# Pressure needed for a chosen minimum optical phonon frequency in Cu2ZnSnSe4 (I-42m)

We look for the pressure at which Cu2ZnSnSe4 (I-42m) has a minimum optical phonon frequency of 38 cm⁻¹, within 1 cm⁻¹. The runs use MACE-MPA-0 in MACE. The search is limited to 0, 2, 4, 6 and 8 GPa. Runs at other settings are not possible.

The first run, at 6 GPa, gives 45 cm⁻¹. The value is too high, but the direction is not yet known. A second run at 2 GPa gives 53 cm⁻¹.

From the last two runs, a straight line hits the target at roughly 9.5 GPa. At 8 GPa, the closest setting, the result is 38 cm⁻¹. That is close enough to 38 cm⁻¹. The search stops after three runs.